### Searching crystals that contain antimony for a desired bulk modulus

Using PBEsol in VASP, we went through 10 crystals that contain antimony one candidate at a time, looking for one with a bulk modulus of 41.80 GPa, within 1.00 GPa. For reference, the table below lists the mean nearest-neighbour distance of each candidate, taken from earlier calculations.

```
candidate    structure  mean nearest-neighbour distance (Å)
CdSnSb2           P3m1                               2.7857
TaSbO5            Cmcm                               1.8962
NaLi2LaSb2       P-3m1                               2.9066
Ga6Sb3AsP2        P3m1                               2.4729
AlGa3BiSb3        Pmm2                               2.6634
GdSb         rock salt                               3.0864
Al4SbAs2P           Cm                               2.4391
Ga5SbAs4            Cm                               2.4668
GaIn3Sb2As2       Pmm2                               2.6172
GaInSbAs          P4mm                               2.6613
```

We are guided by earlier results for crystals that contain antimony, in which a larger mean nearest-neighbour distance mostly came with a lower bulk modulus.

We begin with AlGa3BiSb3, whose bulk modulus comes out at 48.61 GPa. This is too high, so we turn to a crystal with a larger mean nearest-neighbour distance: CdSnSb2, whose mean nearest-neighbour distance is 2.7857 Å. It gives 41.45 GPa. This is within the tolerance of the target value, so this crystal is the one we were looking for, found after two runs.